Starting from 14 crystals of space group P-4m2 that contain arsenic, candidates were calculated one by one with PET-MAD-S 1.6 in UPET to find one with a transverse speed of sound of 2.24 km/s, within 0.07 km/s. The mean atomic mass was available for all candidates before the search and is shown in the following table.

```
candidate    mean atomic mass (u)
Al4Bi3As                      101
Al2SbAs                        63
Al2AsP                         40
In4Sb3As                      112
Ga3AgAs2Te2                    90
In2AsN                         80
InBAsP                         58
Al4As3P                        45
AlIn5As6                       88
Al4Sb3As                       69
GaInBiAs                      117
CdPbAs2                       117
Ga2AsP                         61
Al4AsP3                        34
```

Among crystals of space group P-4m2 that contain arsenic, a higher mean atomic mass mostly went with a lower transverse speed of sound in earlier results, and the search made use of this.

1. The first candidate was Al2SbAs, with a transverse speed of sound of 2.89 km/s.
2. To bring the value down, a higher mean atomic mass was needed. AlIn5As6, with a mean atomic mass of 88 u, came next and gave 2.24 km/s.

The search ended here, since this crystal was the one being looked for.